**The density of crystals that contain iridium and the search for a wanted value**

Among 11 crystals that contain iridium, we look for one whose density comes to 16.71 g/cm³ within 0.40 g/cm³, calculating the density with SCAN in VASP 6.6.1 for one candidate after another.

For guidance we have the mean atomic mass of each candidate, which is known in advance and given in the following table.

| candidate | mean atomic mass (u) |
|---|---|
| SrGa2Ir3 (P6/mmm) | 133.95 |
| CeIr3 (R-3m) | 179.19 |
| IrSb3 (Im-3) | 139.38 |
| NiIrRu2 (P-6m2) | 113.26 |
| TiAl5Ir (P4/mmm) | 53.57 |
| LiAl2Ir (Heusler) | 63.28 |
| MnIr3 (P6_3/mmc) | 157.90 |
| LaIr2Si2 (I4/mmm) | 115.90 |
| AgIr (WC type) | 150.05 |
| Al3NiIrRu (P3m1) | 72.15 |
| Al4Ir2Ru2Mo (P3m1) | 87.83 |

Among crystals that contain iridium, a higher mean atomic mass has mostly gone together with a higher density in earlier results. The search makes use of this tendency. For the first candidate, IrSb3, the density is found to be 9.34 g/cm³. As the last result is too low, we move to CeIr3, whose mean atomic mass is higher at 179.19 u, and obtain 17.42 g/cm³. As the last result is too high, we move to MnIr3, whose mean atomic mass is lower at 157.90 u, and obtain 19.77 g/cm³. With MnIr3 the result moves away from the target rather than towards it. The mean atomic mass is thus not all that matters, though it still guides the further search. To bring the result down, a crystal with a lower mean atomic mass is chosen, namely AgIr at 150.05 u, and it yields 16.44 g/cm³. This is the crystal that was sought, and the search ends here.